**Which share of Ge replaced by Sn gives SiGe3O8 (P2/m) the wanted volume per atom**

I looked for the share of Ge replaced by Sn that gives SiGe3O8 (P2/m) a volume per atom of 9.780 Å³, allowing 0.100 Å³ either way. The calculations use PBEsol in GPAW 26.7.0. The available runs cover 0, 33.3, 66.7 and 100 % and nothing in between.

The first run, at 66.7 %, gives 10.367 Å³. The result lies above the target. I do not yet know which way to go, so I try 33.3 %, which gives 9.715 Å³.

This lies close enough to the target of 9.780 Å³, and I stopped after two runs. Between the runs, the interpolated setting for exactly 9.780 Å³ is about 36.6 %.